Among 14 films with (001) faces that contain platinum, which has a surface energy of 2.235 J/m²? We accept a deviation of 0.060 J/m². The surface energy comes from MEAM calculations in LAMMPS, one candidate at a time. The mean nearest-neighbour distance of every candidate is known from earlier calculations. The table lists them.

```
candidate,crystal structure,film,mean nearest-neighbour distance (Å)
Cu2Pt(001),Immm,11.9 Å,2.5478
Ni3Pt(001),C2/m,8.5 Å,2.4801
CoPt(001),C2/m,13.3 Å,2.5827
Cu4Pt(001),Immm,6.6 Å,2.5009
Cu5Pt(001),P2/m,18.7 Å,2.5519
VPt2(001),Immm,8.4 Å,2.6817
AlPt(001),P2_13,7.4 Å,2.4649
Ni3Pt2(001),C2/m,8.3 Å,2.4831
Ni2Pt(001),P2/m,6.3 Å,2.5065
Pt(001),fcc,7.9 Å,2.7385
PtMo(001),Pmma,19.6 Å,2.7238
NiPt3(001),C2/c,8.9 Å,2.6524
TiPt8(001),I4/mmm,3.9 Å,2.6890
Pt2Mo(001),Immm,12.4 Å,2.7060
```

In films with (001) faces that contain platinum, a larger mean nearest-neighbour distance tends to come with a higher surface energy. Earlier results show this, and it steers the next pick.

1. First comes NiPt3(001), with a result of 1.657 J/m².
2. Since the value is too low, the next candidate has a larger mean nearest-neighbour distance. That is Pt(001), with 2.7385 Å. Its result is 2.273 J/m².

This crystal fits. No further candidate is needed.